Which of 13 crystals of space group Pm-3m has an electronic permittivity of 6.3, within 0.2? The electronic permittivity is computed one candidate at a time with PBEsol in the unnamed plane-wave code. Earlier calculations give the band gap of each candidate:

| candidate | band gap (eV) |
|---|---|
| CsRb3H4 | 2.2 |
| BaSr3Te4 | 1.5 |
| Na3LiF4 | 6.5 |
| Mg3ZnO4 | 2.2 |
| Li4BrCl3 | 5.9 |
| NaLi3F4 | 7.8 |
| CsRb3F4 | 5.2 |
| Sr4TeS3 | 2.0 |
| Ba3SrTe4 | 1.5 |
| Sr3CaO4 | 3.2 |
| BaSr3O4 | 2.3 |
| SrCa3O4 | 3.2 |
| Sr4Te3S | 1.7 |

For crystals of space group Pm-3m, previous calculations show band gap and electronic permittivity mostly moving in opposite directions: a larger band gap, a lower electronic permittivity. The choice follows from that.

1. First up: Sr4TeS3, giving 5.2.
2. Fell short. Next, BaSr3Te4, whose band gap is smaller at 1.5 eV, gives 6.2.

That is the one, so no further candidates need to be checked.